There are 11 crystals that contain boron to choose from. We want one whose density is 11.4 g/cm³, within 0.2 g/cm³, and we calculate one candidate at a time with revPBE+D4 in VASP.

The table below gives the mean atomic mass of each candidate, which is known in advance.

| candidate | mean atomic mass (u) |
|---|---|
| BAs (zinc blende) | 43 |
| BN (P6_3/mmc) | 12 |
| ZrB (rock salt) | 51 |
| BN (zinc blende) | 12 |
| BP (zinc blende) | 21 |
| BN (wurtzite) | 12 |
| ZrB2 (P6/mmm) | 38 |
| BAs (P4/mmm) | 43 |
| MgB2 (P6/mmm) | 15 |
| HfB2 (P6/mmm) | 67 |
| BN (R3m) | 12 |

Earlier results for crystals that contain boron show that those with a higher mean atomic mass mostly have a higher density. We use this to guide the choice.

We begin with BAs (P4/mmm). Its density comes out as 5.7 g/cm³. We are below the target, so the next crystal should have a higher mean atomic mass. HfB2 fits, with 67 u, and gives 11.5 g/cm³. That is close enough to 11.4 g/cm³, and the search ends with this crystal.